The mean nearest-neighbour distance of Ni2SiGe (Pmc2_1) should come to 2.4035 Å, within 0.0080 Å. The question is which share of Ni replaced by Pd achieves this, and PET-OMat-S calculations in UPET settle it. The calculations could be run only at 0, 25, 50, 75 and 100 %.

We start at 75 %. The result is 2.4301 Å. Too high, then. One point alone does not reveal the direction, so the next run is at 100 %. It returns 2.4823 Å. Wrong direction, then. The search switches to the other side, at 25 %, which yields 2.3609 Å. Drawing a straight line through the last two results points to about 51 %. The closest setting we can use is 50 %. It gives 2.3983 Å. That is within the tolerance, so the search ends here.